### The formation energy across crystals of space group Cm that contain tellurium: finding a match to a target

We have 11 crystals of space group Cm that contain tellurium and want one with a formation energy of -0.4047 eV/atom, give or take 0.0200 eV/atom. The formation energy is obtained from MACE-MPA-0+D3(BJ) calculations in MACE, for one candidate after another.

The candidates and their known mean atomic masses are as follows.

```
candidate,mean atomic mass (u)
Ag2HgSiTe3S,107.41
InSb3Te3Se3,109.98
MgCd2HgTe4,120.01
Zn5CdTeSeS4,64.51
Ag2HgSiTe3Se,113.27
Bi3Sb3Te5Se4,129.74
MgZnHgTe3,112.18
Hg5Te3Se2,154.37
Cd4TeSe2S,95.91
Mg5CdTe5Se,79.24
Hg7Te5S2,150.45
```

The choice is guided by what earlier results show for crystals of space group Cm that contain tellurium, namely that a higher mean atomic mass mostly comes with a higher formation energy.

1. For the first candidate, Zn5CdTeSeS4, the calculation gives -0.7075 eV/atom.
2. Too low. The next candidate, Cd4TeSe2S, has a higher mean atomic mass (95.91 u) and gives -0.5284 eV/atom.
3. The linear estimate from the last two results places the target near a mean atomic mass of 117.60 u. The closest remaining candidate is MgCd2HgTe4, at 120.01 u, which yields -0.3964 eV/atom.

That matches -0.4047 eV/atom within the tolerance, so this crystal is the one sought, found after three runs.